This section identifies which of 13 crystals of space group R-3 reaches a minimum direct gap of 2.093 eV to within 0.100 eV. Each candidate is calculated in turn with LDA in Quantum ESPRESSO 7.5. The calculations start from structures previously relaxed with r2SCAN. The candidates and their known mean atomic mass are as follows.

| candidate | mean atomic mass (u) |
|---|---|
| In6WO12 | 56 |
| TiZnO3 | 32 |
| ZnGeO3 | 37 |
| La2YAlO6 | 49 |
| TaSn2BiO6 | 72 |
| Ba2LaTaO6 | 69 |
| C | 12 |
| YSc2AlO6 | 30 |
| LaScB2O6 | 30 |
| CdTiO3 | 42 |
| TaPb2BiO6 | 90 |
| KTaO3 | 54 |
| Ba2TaBiO6 | 76 |

For crystals of space group R-3, earlier results indicate that the minimum direct gap is mostly smaller where the mean atomic mass is higher. This trend guides the search.

As the first candidate, ZnGeO3 has a minimum direct gap of 2.593 eV. To lower the result, we select CdTiO3, with a higher mean atomic mass of 42 u. Its value is 2.980 eV. Contrary to the rule of thumb, CdTiO3 moved the result away from the target. The mean atomic mass thus does not determine the outcome alone, and the search goes on. Since the result exceeds the target, the next candidate has a higher mean atomic mass. This is In6WO12 (56 u), which gives 2.086 eV. This matches the target of 2.093 eV, so the search ends with this crystal.